# Finding a desired electron affinity among films with (11-20) faces

Target: an electron affinity of 3.49 eV, within 0.06 eV. Candidates: 11 films with (11-20) faces. Method: PBE in CP2K 2026.2, one candidate per run. The crystal structures were relaxed with PBEsol beforehand. For each candidate, the band gap is known from earlier calculations. The values are as follows.

| candidate | crystal structure | film | band gap (eV) |
|---|---|---|---|
| NaNbO3(11-20) | R3c | 11.0 Å | 2.53 |
| Y2ScInN4(11-20) | R-3m | 6.7 Å | 1.05 |
| TaGe2Sb(11-20) | R3m | 3.7 Å | 0.51 |
| La2O3(11-20) | P-3m1 | 3.9 Å | 2.74 |
| SiGe(11-20) | R-3m | 5.9 Å, H-capped | 1.55 |
| GaInSb2(11-20) | P3m1 | 8.9 Å | 0.95 |
| NaInS2(11-20) | R-3m | 5.7 Å | 1.39 |
| TiSiC2(11-20) | P6_3mc | 6.4 Å | 0.84 |
| Zn5Se2S3(11-20) | R3m | 3.9 Å | 3.00 |
| Al2CS(11-20) | P3m1 | 3.4 Å | 1.84 |
| CdPb3Te4(11-20) | R-3m | 11.2 Å | 0.56 |

This trend holds for films with (11-20) faces in earlier results: a larger band gap mostly means a smaller electron affinity. It guides the next choice.

A first calculation, for GaInSb2(11-20), gives 3.77 eV. Too high, so a crystal with a larger band gap is tried: NaInS2(11-20), at 1.39 eV, which gives 3.49 eV. The result is close enough to 3.49 eV, so this is the crystal looked for.